### Searching crystals that contain gallium for a wanted density

Goal: find a crystal among 12 crystals that contain gallium with a density of 5.738 g/cm³ ± 0.200 g/cm³. Each candidate gets its own PET-OMAD-S run in UPET.

Known mean atomic mass for all candidates:

| candidate | structure | mean atomic mass (u) |
|---|---|---|
| GaRu3Ge2 | P6/mmm | 86.4 |
| GaIn3As4 | P3m1 | 89.2 |
| GaIn3As3P | R3m | 83.7 |
| Al4GaInN6 | P3m1 | 31.4 |
| Sc3AlGaN5 | Cmcm | 30.2 |
| GaIn2P3 | I-4m2 | 65.4 |
| BaGa2 | P4/nmm | 92.3 |
| Ga3InAs4 | P-4m2 | 78.0 |
| MgGa2O4 | Imma | 32.5 |
| Ga6Sb5N | Cm | 86.8 |
| LiGaC | P6_3/mmc | 29.6 |
| AlGaNiRu | P4mm | 64.1 |

The choice leans on earlier results for crystals that contain gallium, where a higher mean atomic mass has mostly meant a higher density. I started with Ga3InAs4, which gives a density of 5.383 g/cm³. That's too low, so next is a crystal with a higher mean atomic mass: GaIn3As3P, at 83.7 u. It gives 5.311 g/cm³. With GaIn3As3P, the result moved off target despite its mean atomic mass. The search goes on. Since the value lies below the target, we take BaGa2, whose mean atomic mass is higher at 92.3 u. Its result is 5.715 g/cm³. That is the one. Finished after three runs.